Here we're looking for the biaxial strain in the (001) plane that gives Ga5SbAs2P2 (I-4m2) a band gap of 0.44 eV, within 0.01 eV. The calculations are done with PBEsol in VASP 6.6.1. We can only run it at 0, +1.2, +2.4 and +3.6 %, so those are the settings to pick from.

Starting at 0 %, we get 0.47 eV.

Here the first run already used the outermost setting and landed too high. With only one side left to try, we take +1.2 %, and the result is 0.44 eV.

That lands inside the tolerance around the target of 0.44 eV, so we stop.